# Which of the crystals of three elements has the wanted mean nearest-neighbour distance

This search looks among 10 crystals of three elements for one with a mean nearest-neighbour distance of 2.328 Å, within 0.020 Å. Candidates are calculated one by one with PBE in GPAW. The table below gives the mean atomic mass of each candidate, which is already known.

| candidate | mean atomic mass (u) |
|---|---|
| CsMnBi (P4/nmm) | 132.28 |
| Co2PdSi6 (P-3m1) | 43.64 |
| Al2GaH9 (P-3m1) | 11.06 |
| VReSi4 (C2/m) | 58.25 |
| SrZn2Ge2 (I4/mmm) | 72.73 |
| SrNi2As2 (I4/mmm) | 70.97 |
| SrCaF4 (R-3m) | 33.95 |
| ZnCuSi (P-62m) | 52.34 |
| Y2MgSe4 (spinel) | 74.00 |
| Mn2HgS3 (Imm2) | 67.77 |

Earlier results for crystals of three elements show a trend. Those with a higher mean atomic mass mostly have a larger mean nearest-neighbour distance. We use this to guide the choice. We start with ZnCuSi, which gives 2.474 Å. The result is above the target. The next choice is Co2PdSi6, with a lower mean atomic mass of 43.64 u. It gives 2.317 Å. This is the crystal we were looking for. No more candidates are needed.